At which strain along [010] under uniaxial stress does the mean nearest-neighbour distance of Nb4AsP3 (C2) reach 2.536 Å, within 0.001 Å? Calculations with PBE in VASP answer this. Only the settings -3, -2, -1 and 0 % are available for a run, and the search stays within them.

The search begins at -2 %, which gives 2.539 Å.

The current result is too high. Since stretching a crystal usually moves its atoms apart, the next run moves to -3 %, which gives 2.536 Å. This lies within the tolerance, so the search stops after two runs.